The task is to find, among 12 crystals of two elements, one whose shear modulus is 18.4 GPa within 2.0 GPa. The shear modulus comes from PBEsol calculations in GPAW, run for one candidate at a time. Earlier calculations give the mean nearest-neighbour distance for every candidate, listed below.

| candidate | structure | mean nearest-neighbour distance (Å) |
|---|---|---|
| BaCa3 | Fm-3m | 3.8536 |
| Ti3Cu | Pm-3n | 2.5375 |
| LaO | rock salt | 2.5492 |
| CdTe | P6_222 | 2.8274 |
| SiSb | rock salt | 2.7896 |
| In2Te5 | I4/m | 2.8480 |
| SiGe | wurtzite | 2.4012 |
| HfMn | CsCl type | 2.7143 |
| SrO | zinc blende | 2.4057 |
| GaP | zinc blende | 2.3750 |
| TiC | rock salt | 2.1490 |
| AlPd | CsCl type | 2.6377 |

Earlier results for crystals of two elements show that those with a larger mean nearest-neighbour distance mostly have a lower shear modulus. That guides the choice of the next candidate.

The first candidate is SiSb, with a shear modulus of 48.1 GPa. Too high. The next candidate is CdTe, whose mean nearest-neighbour distance is larger at 2.8274 Å, and it gives 17.8 GPa. With this result inside the tolerance, the search is complete after two runs.